Our task is to find the biaxial strain in the (001) plane at which TiN (rock salt) has a Fermi velocity of 7.151 ×10⁵ m/s, within 0.020 ×10⁵ m/s. We shall do this by running r2SCAN calculations in VASP 6.6.1. We are limited to a fixed set of settings here, namely -1.5, -0.75, 0, +0.75 and +1.5 %, so no other values can be chosen.

Our first calculation is at 0 %. The result is 7.254 ×10⁵ m/s. That is too high, and a single run cannot tell us which way to go, so we make a second run at -1.5 %. It gives 7.417 ×10⁵ m/s. A linear estimate from the last two runs points to about +0.95 %. The nearest setting we can use is +0.75 %, and it gives 7.149 ×10⁵ m/s. This is within the tolerance, so the search ends here.